This search looks for a density of states near the Fermi level of 0.706 states/eV per atom, within 0.030 states/eV per atom, among 11 films that contain ruthenium. Each candidate is calculated in turn with PBEsol in CP2K 2026.2. For each candidate, the mean nearest-neighbour distance is known from previous calculations. These values are shown below.

```
candidate           crystal structure                     film  mean nearest-neighbour distance (Å)
RuMo(0001)                          –   9 Å, Mo at the surface                                 2.63
TaNbRu2(110)                   P4/mmm                    6.4 Å                                 2.64
VRuO4(010)                       Cmmm                    6.6 Å                                 1.84
Co2Ir7Ru5Si14(110)                  –  15 Å, Co at the surface                                 2.45
TiNbRu2(110)                  Heusler                    8.7 Å                                 2.60
IrRu2(10-10)                        –   7 Å, Ir at the surface                                 2.61
Ru2SiGe(010)                   Pmn2_1                   11.7 Å                                 2.45
RuO2(100)                      rutile                    8.9 Å                                 1.92
RhRu(0001)                          –   9 Å, Rh at the surface                                 2.61
NiRu2(10-10)                        –   7 Å, Ni at the surface                                 2.53
RuWO4(010)                       Cmmm                   10.3 Å                                 1.93
```

The choice of candidates follows a trend in earlier results for films that contain ruthenium. There, a larger mean nearest-neighbour distance mostly comes with a higher density of states near the Fermi level.

1. The first candidate is Co2Ir7Ru5Si14(110). Its density of states near the Fermi level comes out as 0.499 states/eV per atom.
2. The result is too low. We therefore pick a crystal with a larger mean nearest-neighbour distance: TaNbRu2(110), at 2.64 Å. It gives 0.835 states/eV per atom.
3. We draw a straight line through the last two results. It places the target near a mean nearest-neighbour distance of 2.57 Å. The nearest remaining candidate, TiNbRu2(110) at 2.60 Å, gives 0.706 states/eV per atom.

It matches 0.706 states/eV per atom within the tolerance. The search ends after three runs.